A wanted mean nearest-neighbour distance among crystals of four elements

Among 14 crystals of four elements, I want one whose mean nearest-neighbour distance is 2.450 Å, within 0.020 Å. I run PBEsol in VASP 6.6.1, one candidate after another. The mean atomic mass of each candidate is already known:

```
candidate   structure  mean atomic mass (u)
AlGaIn4P6          P1                  61.8
SrTiZn6Ge3        P-6                  67.8
BeAg2SnS4       I-42m                  59.0
Ti3Nb2WN6        Cmmm                  49.8
NbV2MoO8         Cmmm                  34.9
Na2Zn2CS         P4mm                  36.8
ZrNb2CN2       I4/mmm                  52.8
ScAgSeS           R3m                  66.0
Ga7Sb2As4P        R3m                  75.9
Na2CrPdF7        Imma                  30.7
Ga3AsPN            Cm                  54.8
SiSnPbC            Pm                  91.5
K3Ru2Br10O     I4/mmm                  70.9
Ge3SnSe3S        Pmm2                  75.7
```

Among crystals of four elements, a higher mean atomic mass has mostly gone with a larger mean nearest-neighbour distance in earlier results. This guides my choice.

The first calculation, for K3Ru2Br10O, gives 2.539 Å. The result is above the target, so the next pick has a lower mean atomic mass. That is ScAgSeS, with 66.0 u, and it gives 2.640 Å. The result for ScAgSeS moved away from the target, against the rule of thumb. So the mean atomic mass is not all that counts. I continue. Since the value is too high, the next candidate should have a lower mean atomic mass. We choose ZrNb2CN2 (52.8 u), which gives 2.198 Å. A straight line through the last two results puts the target at a mean atomic mass of about 60.3 u. Of those left, BeAg2SnS4 comes nearest, at 59.0 u. It gives 2.255 Å. Below target. The next choice is AlGaIn4P6, with a higher mean atomic mass of 61.8 u, giving 2.437 Å. This crystal fits, which ends the search.